This search looked for a crystal among 11 films with (11-20) faces with an ionisation energy of 8.495 eV, within 0.100 eV. The ionisation energy was computed one candidate at a time, with PBE0@PBE in GPAW. The atomic positions and cell shapes came from an earlier relaxation with PBEsol. The following table gives the band gap of the candidates, which had been calculated earlier.

```
candidate         crystal structure                    film  band gap (eV)
AlGaSbP(11-20)                  R3m                   8.2 Å           2.07
Al2B3SbN6(11-20)                  –  9 Å, Sb at the surface           4.97
MgZnO2(11-20)                   R3m                   4.9 Å           4.54
AlGa2AsP2(11-20)               P3m1                   3.9 Å           3.29
GaAlN2(11-20)                   R3m                   4.7 Å           3.34
AlGaB2N4(11-20)                P3m1                   7.2 Å           4.15
Al2O3(11-20)                   R-3c                   4.8 Å           5.48
CaLiAlF6(11-20)                P312                  10.0 Å           9.25
Al2AsP(11-20)                   R3m                   3.9 Å           3.51
GaIn2P3(11-20)                 P3m1                   6.1 Å           1.84
Al2GaAs3(11-20)                P3m1                   4.0 Å           3.16
```

The choice was guided by earlier results for films with (11-20) faces, in which a larger band gap was mostly found together with a higher ionisation energy. I started with AlGaSbP(11-20), which gave 5.650 eV. This was too low, so a crystal with a larger band gap was chosen next: Al2O3(11-20), whose band gap was 5.48 eV. It gave 8.429 eV. This identified the crystal that had been sought, so no more candidates were checked.